This entry records a search for the share of Se replaced by Te at which In2Cu2Se3S (C2) attains a lattice parameter b of 5.71 Å to within 0.02 Å, using PET-MAD-S 1.6 in UPET 0.3.1. Calculations for this entry are available only at 0, 33.3, 66.7 and 100 %.

A first calculation at 66.7 % returns 5.93 Å. This is too high, and since a single run does not show which way to go, a second one is made at 0 %, giving 5.72 Å. With this the result falls inside the tolerance, so no further runs are needed.